Which of 11 crystals that contain iodine has a band gap of 2.11 eV, within 0.20 eV? The band gap is calculated with r2SCAN in VASP, one candidate at a time. The geometries were not optimised in these calculations but taken from an earlier relaxation with LDA. Each candidate's mean atomic mass is known from the outset and appears in the table below.

```json
[
  {"candidate": "Zr2HfWI12", "structure": "R-3m", "mean atomic mass (u)": 129.2},
  {"candidate": "BiSeI", "structure": "Pnma", "mean atomic mass (u)": 138.3},
  {"candidate": "K2ICl", "structure": "C2/m", "mean atomic mass (u)": 60.1},
  {"candidate": "K4I2BrCl", "structure": "Cm", "mean atomic mass (u)": 65.7},
  {"candidate": "Sr2FeI6", "structure": "Fm-3m", "mean atomic mass (u)": 110.3},
  {"candidate": "La2I3Cl3", "structure": "Amm2", "mean atomic mass (u)": 95.6},
  {"candidate": "Cs2Nb2I3Br3", "structure": "Amm2", "mean atomic mass (u)": 107.2},
  {"candidate": "La2I3Br3", "structure": "Amm2", "mean atomic mass (u)": 112.3},
  {"candidate": "K2IBr", "structure": "C2/m", "mean atomic mass (u)": 71.2},
  {"candidate": "La2I3F3", "structure": "Amm2", "mean atomic mass (u)": 89.4},
  {"candidate": "Cu2IN", "structure": "I-4m2", "mean atomic mass (u)": 67.0}
]
```

Earlier results for crystals that contain iodine show that those with a higher mean atomic mass mostly have a smaller band gap, and this guides the choice among the candidates. The search starts with La2I3F3, which gives 2.47 eV. The result exceeds the target, and the search turns to a higher mean atomic mass. The choice is La2I3Cl3, at 95.6 u, which yields 2.22 eV. With this value close to 2.11 eV, the search has found its crystal after two runs.